### Pressure and the maximum zone-centre phonon frequency without LO shift of LaC2 (I4/mmm)

Question: at which pressure does the maximum zone-centre phonon frequency without LO shift of LaC2 (I4/mmm) reach 1665 cm⁻¹, within 1 cm⁻¹? Calculations with PBEsol in the unnamed code answer it. The set of possible settings is fixed. It consists of 0, 4, 8 and 12 GPa.

At 0 GPa, the first run gives 1656 cm⁻¹. The first run used a setting at one end of the range. Its result was too low. Only settings on one side remain. The next run uses 8 GPa and gives 1674 cm⁻¹. Draw a straight line through the last two results. It meets the target at roughly 4.0 GPa. Next run: 4 GPa, giving 1665 cm⁻¹. The target was 1665 cm⁻¹. This result is within the tolerance, so the search ends.